We want the share of Zn replaced by Be at which the band gap of Mg3Zn3Cd2S8 (Cmm2) comes to 3.0 eV, give or take 0.1 eV, and we are finding it with TPSS in Quantum ESPRESSO 7.5. The crystal structures were relaxed beforehand with r2SCAN. Runs are only possible at 0, 33.3, 66.7 and 100 %.

At 66.7 %, the starting point, the result is 2.8 eV.

Since the value is too low and one run can't show the direction, we checked 33.3 % as well, which gives 2.6 eV.

The last step took us further from the target, so we tried 100 % on the opposite side. The result is 3.0 eV.

That is within the tolerance, so the search ends here after three runs.